## Matching a wanted maximum instantaneous d-shell moment among crystals of space group P4/nmm

Goal: find which of 10 crystals of space group P4/nmm has a maximum instantaneous d-shell moment of 3.4 μB, within 0.1 μB. Candidates are calculated one at a time with PBEsol+DMFT in w2dynamics. Relaxation of the structures was done earlier, with PBEsol. The calculations assume a paramagnet at 600 K.

For each candidate, the maximum lasting d-shell moment from earlier calculations is listed below.

| candidate | max. lasting moment of a d shell (μB) |
|---|---|
| LaNiPO | 0.05 |
| CaMnAsF | 4.35 |
| BaMnAsF | 4.54 |
| FeCoPtMo | 2.35 |
| RbMnBi | 3.93 |
| LaMnPO | 1.45 |
| CoNiPd4 | 1.89 |
| ZnFe2Co4Si | 2.51 |
| LaMnGe | 2.53 |
| CsVSb | 1.30 |

Among crystals of space group P4/nmm, a larger maximum lasting d-shell moment has mostly gone with a larger maximum instantaneous d-shell moment in earlier results, and the choice follows this. Starting with CaMnAsF, we obtain a maximum instantaneous d-shell moment of 4.4 μB. Above target. The next candidate, LaMnGe, has a smaller maximum lasting d-shell moment of 2.53 μB and gives 3.0 μB. The result is below the target, so the next candidate has a larger maximum lasting d-shell moment. RbMnBi, at 3.93 μB, gives 4.0 μB. With all three runs done, the search has not reached its target of 3.4 μB. The maximum lasting d-shell moment sought should fall between 2.53 μB and 3.93 μB, as the results and the search rule indicate, but the untried candidates all lie outside that range. The closest value, 3.0 μB, belongs to LaMnGe.